### Picking a crystal from crystals of space group R3m to match a set effective electron mass

Question: which of these 11 crystals of space group R3m reaches an effective electron mass of 0.404 mₑ, within 0.030 mₑ? I answer it by calculating candidates one by one with r2SCAN+rVV10 in VASP. The geometries come from a prior relaxation with PBE. Here is the band gap of each candidate as known from earlier calculations.

| candidate | band gap (eV) |
|---|---|
| AlGa3InN5 | 1.1 |
| MgScGaO4 | 3.6 |
| LaScSb2O6 | 3.7 |
| AlGa4P5 | 1.9 |
| Zr2Rh2BiSb | 1.2 |
| AlGa3InAs5 | 0.4 |
| Al5As3P2 | 1.7 |
| AlGa4As5 | 0.8 |
| AlGa3P4 | 1.8 |
| AlGa4N5 | 2.2 |
| Al4Ga3As7 | 1.2 |

Earlier results for crystals of space group R3m show that those with a larger band gap mostly have a larger effective electron mass. I use this to choose the next candidate. First I calculate AlGa4N5: 0.186 mₑ. To bring the value up I need a larger band gap, so I calculate MgScGaO4 (3.6 eV) and find 0.424 mₑ. The result is within the tolerance, so this is the crystal I wanted.